**Finding a crystal with a set density among crystals that contain lithium**

We searched 9 crystals that contain lithium for one with a density of 5.96 g/cm³ (within 0.20 g/cm³). Candidates were calculated one after another with PBE in VASP. The mean atomic mass was already known for every candidate and is listed below.

```
candidate,mean atomic mass (u)
LiTaO2 (P-3m1),55.0
Li3Hg (Fm-3m),55.4
LiSc2 (R-3m),32.3
Li2ZrP2 (I4/mmm),33.4
Li4In (Im-3m),28.5
Li3HSe (Pm-3m),20.2
LiRu (CsCl type),54.0
LiO2 (fluorite),13.0
Li3Y (P6_3/mmc),27.4
```

Among crystals that contain lithium, a higher mean atomic mass had mostly gone with a higher density in earlier results, and we chose candidates accordingly.

First calculated was Li3HSe, with a density of 2.73 g/cm³.

The value was below the target. We moved to a higher mean atomic mass and took Li2ZrP2 (33.4 u), which gave 3.74 g/cm³.

The result fell short of the target, so we went to LiRu, whose mean atomic mass of 54.0 u is higher. It gave 7.36 g/cm³.

The search ended without a match. Based on the results so far and the rule that guided the search, the wanted crystal should have had a mean atomic mass between 33.4 u and 54.0 u, but none of the untried candidates fell in that range. The closest result was that of LiRu, at 7.36 g/cm³.